### Searching crystals of space group R3 for a target bulk modulus

Among 8 crystals of space group R3, we seek one with a bulk modulus of 78.4 GPa within 0.3 GPa. The calculations use PET-OMAD-S+D3(BJ) as implemented in UPET 0.3.1, one candidate at a time.

Earlier calculations give the volume per atom of each candidate, as listed below.

\begin{tabular}{lr}
\hline
candidate & volume per atom (Å³) \\
\hline
Li2BiPO6 & 9.865 \\
AlGa5As4P2 & 21.181 \\
YScCl6 & 26.007 \\
Li2BiSbO6 & 11.426 \\
Li2VBiO6 & 10.492 \\
Li2NbBiO6 & 11.242 \\
Ru4Si3Ge & 12.755 \\
Li2BiAsO6 & 10.639 \\
\hline
\end{tabular}

The choice of candidates follows a trend in earlier results for crystals of space group R3. There, a larger volume per atom mostly comes with a lower bulk modulus.

The first candidate is Li2BiPO6. Its bulk modulus comes out as 84.2 GPa.

This exceeds the target. The next candidate has a larger volume per atom. We choose Li2VBiO6, with 10.492 Å³, which yields 80.4 GPa.

The result is too high. We therefore pick a crystal with a larger volume per atom: Li2NbBiO6, at 11.242 Å³. It gives 78.3 GPa.

It matches 78.4 GPa within the tolerance. The search ends after three runs.